Search over biaxial strain in the (0001) plane for a prescribed volume per atom of Ge (P6_3/mmc)

Objective: find the biaxial strain in the (0001) plane at which the volume per atom of Ge (P6_3/mmc) reaches 23.2 Å³ within 0.1 Å³. Each run is a PBE calculation in CP2K 2026.2. Runs are available only at the following settings: -4.5, -3, -1.5 and 0 %.

At 0 %, the calculated value is 24.0 Å³. As stretching a crystal usually gives it more volume, a value that is too high indicates on which side to continue. The next run uses -1.5 % and yields 23.4 Å³. The last step went in the right direction but not far enough. The next run is at -3 %, further on, and gives 22.8 Å³. Result of the search: no suitable setting. The target value 23.2 Å³ lies between the results for the neighbouring settings -3 % and -1.5 %. Of these, -1.5 % is closer, at 23.4 Å³. Interpolating linearly between them places the target near -2.0 %.